### Finding the share of Mg replaced by Al that sets the density of Mg (hcp)

The task is to find the share of Mg replaced by Al at which Mg (hcp) has a density of 2.203 g/cm³, within 0.050 g/cm³. Each trial is a PBEsol calculation in SIESTA. Only the settings 0, 25, 50, 75 and 100 % can be computed. Intermediate values are not available.

The first run, at 25 %, gives 2.000 g/cm³.

Since the result is too low and its trend is not yet known, a second calculation is carried out at 0 %, giving 1.800 g/cm³.

A linear estimate from the last two runs puts the target at roughly 50 %. The nearest setting we can use is 50 %, and there the result is 2.227 g/cm³.

This is within the tolerance, so the search stops here.